Goal: a heat capacity at 300 K of 23.87 J/(K·mol of atoms) for MgAg (CsCl type), within 0.08 J/(K·mol of atoms), by adjusting the pressure. All runs use PBEsol in VASP 6.6.1. The workflow only runs at a fixed set of settings, so I can choose among 0, 2.5, 5 and 10 GPa and no other values.

The first run, at 10 GPa, gives 23.73 J/(K·mol of atoms). Run one was made at the extreme setting and fell short of the target. With the remaining settings all on one side, 5 GPa came next. Its result was 24.12 J/(K·mol of atoms). Neither 5 GPa nor 10 GPa is close enough, although the target of 23.87 J/(K·mol of atoms) lies between their results and no setting sits between them. The better of the two is 10 GPa at 23.73 J/(K·mol of atoms). Drawing a straight line between the two results, I estimate about 8.2 GPa.